### Finding the biaxial strain in the (001) plane that gives Si5Ge3C2 (I-4m2) the wanted volume per atom

The question is simple to state: what biaxial strain in the (001) plane gives Si5Ge3C2 (I-4m2) a volume per atom of 16.258 Å³, to within 0.030 Å³? Calculations with PBEsol in VASP 6.6.1 provide the answer. The settings at which I am able to carry out runs are 0, +1, +2 and +3 %.

The first run, at +3 %, gives 16.648 Å³. My result is too high at this point. Since stretching a crystal usually gives it more volume, the next setting should be +1 %. It gives 16.263 Å³. This result lies within the tolerance of the target value, so no further run is needed.